The aim is to find, among 9 crystals of space group Cmmm, one with a Young's modulus of 120.6 GPa ± 7.0 GPa. Candidates are calculated one by one with PBE in CP2K. The following table gives the volume per atom of every candidate. The values come from earlier calculations.

| candidate | volume per atom (Å³) |
|---|---|
| HfTiCo4Ge4 | 14.39 |
| BaCa2Ti3O9 | 12.25 |
| Ta2S5 | 24.44 |
| NbW5 | 16.35 |
| TaW | 16.91 |
| YTaO4 | 13.38 |
| CaMgHfGe2 | 21.36 |
| NbWO4 | 11.62 |
| TiMo | 16.03 |

Earlier data on crystals of space group Cmmm show a trend. A larger volume per atom mostly comes with a lower Young's modulus.

First candidate: HfTiCo4Ge4. Result: 172.1 GPa.

To bring the value down, a crystal with a larger volume per atom is chosen. This is TaW (16.91 Å³), which gives 208.9 GPa.

The result for TaW moved away from the target, against the rule of thumb. The volume per atom is not all that counts. The search continues. To bring the value down, a crystal with a larger volume per atom is chosen. This is CaMgHfGe2 (21.36 Å³), which gives 122.2 GPa.

This is the crystal sought. The search ends after three runs.